# The lattice parameter a of AlBN2 (Pmm2) as a function of pressure

The aim was to find the pressure at which the lattice parameter a of AlBN2 (Pmm2) came to 2.736 Å, within 0.001 Å. The runs used r2SCAN+D3(BJ) in VASP 6.6.1. Only a fixed set of settings was available for the simulations: 0, 1.5, 3 and 4.5 GPa.

A first calculation at 1.5 GPa yielded 2.743 Å.

With the current value too high, the search drew on a basic fact: pressure usually shortens the lattice parameters. Following it, the next run was made at 3 GPa and gave 2.736 Å.

That settled it. The result lay within the tolerance, and two runs had been enough.